For HfVW2N2 (P4mm), we want to find the pressure at which the volume per atom comes to 11.488 Å³, within 0.010 Å³. We answer this with calculations using LDA in VASP 6.6.1. We cannot choose any setting we like here. The only ones we can run are 0, 2, 4, 6 and 8 GPa.

The first run, at 0 GPa, gives 11.701 Å³.

At this point the result is too high. Here a basic fact helps us: pressure lowers the volume per atom. Following it, we choose 4 GPa for the next run and obtain 11.560 Å³.

The last two runs define a straight line, and that line reaches the target near 6.0 GPa. The closest setting on offer is 6 GPa. It gives 11.493 Å³.

That result lies within the tolerance, and we can stop here. The search took three runs.